**On the choice of pressure that gives Ta3AlCo8 (R3m) a desired volume per atom**

For Ta3AlCo8 (R3m), the aim is to find the pressure at which the volume per atom comes to 11.887 Å³ within 0.040 Å³. Calculations with PET-OMat-S, carried out in UPET 0.3.1, settle the matter. Only the settings 0, 5, 10 and 15 GPa are open to calculation, which means that the value in question has to be located within this fixed set.

A first calculation at 5 GPa yields 12.142 Å³. It is known that pressure lowers the volume per atom. With the current value too high, this fixes the side on which the search must continue, and the run with 10 GPa returned 11.900 Å³. With this value inside the tolerance, the search comes to an end.